At which biaxial strain in the (001) plane does the minimum direct gap of Al2InN3 (Cmc2_1) come to 3.396 eV, within 0.030 eV? Calculations with GLLB-SC in GPAW answer this. Before these calculations, the crystal structures had been relaxed with PBE. Results are available for -1.5, 0, +1.5 and +3 %, and nowhere in between.

At 0 %, the starting run gives 3.654 eV.

This is too high, and one run does not show which way to go, so a second run follows at −1.5 %. It gives 3.772 eV.

A linear estimate from the previous two runs gives about +3.3 %. Next comes +3 %, the nearest available setting, with 3.136 eV.

Drawing a straight line through the last two results puts the target near +1.2 %. The closest setting on offer, +1.5 %, gives 3.390 eV.

With the target of 3.396 eV met within the tolerance, the search ends.